Picking a crystal with a given effective hole mass from crystals of three elements

This search goes through 9 crystals of three elements to find one with an effective hole mass of 0.83 mₑ, within 0.03 mₑ. The effective hole mass is calculated for one candidate at a time, using PBE+D3 in GPAW. From previous calculations, we already know the minimum direct gap of every candidate. They are listed below.

```
candidate  structure  minimum direct gap (eV)
CdHgBr4        P-4m2                      1.8
Al2InAs3        P3m1                      0.8
Na3I2Cl        P-3m1                      3.4
Al4SbAs3        Amm2                      0.8
GaAlN2          P3m1                      2.7
ZnPbTe2         P3m1                      1.0
AlGaTe2         P3m1                      0.9
Al2InSb3        P3m1                      0.6
Ga4Te3S         P3m1                      0.6
```

For crystals of three elements, earlier results suggest that the minimum direct gap and the effective hole mass tend to rise together: a larger minimum direct gap mostly means a larger effective hole mass. That guides which candidate to try.

The first candidate is GaAlN2, and its effective hole mass comes out as 0.64 mₑ. To bring the value up, we choose a crystal with a larger minimum direct gap, namely Na3I2Cl (3.4 eV). The result is 0.82 mₑ. This is close enough to the target of 0.83 mₑ, so the search ends with this crystal after two runs.